The strain along [001] under uniaxial stress that gives LaGaO3 (Imma) a chosen transverse strain

The target is a transverse strain of 0.26 % for LaGaO3 (Imma), within 0.05 %. The setting to vary is strain along [001] under uniaxial stress. Each run uses PBE in VASP. The settings at which a calculation may be performed are restricted to -1.5, -0.75, +0.75 and +1.5 %.

A first calculation at +1.5 % gives −0.45 %. So far the result was too low. It is known that a crystal that is stretched in one direction usually shrinks across it. That pointed to +0.75 % as the next setting. The run gave −0.23 %. A linear estimate puts the target near −0.92 %. The nearest setting available is −0.75 %. There the result is 0.24 %. This result is within the tolerance. In total the search used three runs.